We want to find the biaxial strain in the (10-10) plane at which the mean nearest-neighbour distance of Ga2In2As3P (P3m1) reaches 2.4920 Å, within 0.0010 Å. To answer this, we run calculations with PET-OMAD-S in UPET 0.3.1. The calculations are possible at 0, +1, +2 and +3 % and at no other setting.

The first run, at 0 %, gives 2.4813 Å. So far the result is too low. We know that stretching a crystal usually moves its atoms apart. This points to +2 %, which yields 2.5018 Å. The last two runs suggest, by a straight line, that the target lies at about +1.0 %. We therefore run at +1 %, the closest available choice, and get 2.4915 Å. This lies within the tolerance of the target, so the search ends after three runs.